### Finding the thickness of a film with (100) faces that gives Pb3O4 (Pbam) a chosen band gap

At which thickness of a film with (100) faces does the band gap of Pb3O4 (Pbam) reach 1.292 eV, within 0.030 eV? Calculations with PBEsol in the unnamed code answer this. Calculations are available only at 6.8, 10.2, 13.6 and 17 Å.

The search starts at 17 Å, which gives 1.132 eV. Too low at the end of the range: the first run leaves only one side to search. Running 13.6 Å next gives 1.209 eV. Right direction, not far enough: the next run, at 6.8 Å, gives 1.687 eV. Between 6.8 Å and 13.6 Å the target must be crossed, so 10.2 Å comes next. It gives 1.301 eV. That lies close enough to the target of 1.292 eV, and the search stops here.